# Tuning the mean nearest-neighbour distance of ZrNi (Cmcm) through the thickness of a film with (010) faces

The mean nearest-neighbour distance of ZrNi (Cmcm) depends on the thickness of a film with (010) faces. We look for the thickness of a film with (010) faces that gives 2.6307 Å, within 0.0010 Å. For this we run r2SCAN calculations in VASP. Only a fixed set of settings is available. These are 4.9, 9.9, 14.8 and 19.7 Å.

The first setting tried is 14.8 Å. It yields 2.6278 Å. Too low so far. A single run cannot show the direction. We therefore try 19.7 Å, which gives 2.6314 Å. The tolerance is met. The search took two runs in total.